For HfSnO4 (Cmmm), we search for the biaxial strain in the (001) plane that gives a minimum direct gap of 4.18 eV, within 0.01 eV. Each run uses HSE06 in VASP. We take the structures from an earlier relaxation with PBEsol. We pick the answer from -1, -0.5, 0, +0.5 and +1 %, because those are the only settings we can run.

We begin with 0 %, which gives 4.09 eV. The result falls short, and a single run does not tell us which way to move. A run at +1 % gives 4.00 eV. From the last two runs, a linear estimate gives about -1.00 %. The nearest setting we can use is -1 %, and it gives 4.18 eV. This meets the target of 4.18 eV within the tolerance, which ends the search after three runs.